The mean nearest-neighbour distance of Al3InAs2P2 (Pmm2) should come to 2.4382 Å, within 0.0008 Å. The question is which strain along [100] under uniaxial stress achieves this, and PBE calculations in VASP settle it. Runs were possible at a fixed set of values, namely -1.6, -0.8, 0, +0.8 and +1.6 %.

A first run at 0 % returns 2.4466 Å. The result is too high. Basic physics says that stretching a crystal usually moves its atoms apart. This makes -1.6 % the sensible next setting. It returns 2.4379 Å. The value falls within the tolerance. With two runs, the search is complete.